**Determining the biaxial strain in the (110) plane that yields a target minimum direct gap in SrF2 (fluorite)**

At which biaxial strain in the (110) plane does the minimum direct gap of SrF2 (fluorite) come to 10.330 eV, within a tolerance of 0.004 eV? Calculations with G0W0@PBE, carried out in VASP 6.6.1, are used to answer this. The calculations were performed on crystal structures that had first been relaxed with PBEsol. Runs were possible at -0.5, 0, +0.5 and +1 % only, and the discussion below is confined to these settings.

The search begins at +0.5 %, where the result is 10.292 eV. The result is too low. Since one run alone does not indicate the direction in which to proceed, a further calculation follows at +1 %, which yields 10.255 eV. Drawing a straight line through the two most recent results, the target would be met at approximately -0.01 %. The calculation is therefore made at 0 %, the nearest available setting, and gives 10.332 eV. As this value is within the tolerance of the target, the search is concluded, having required three runs in total.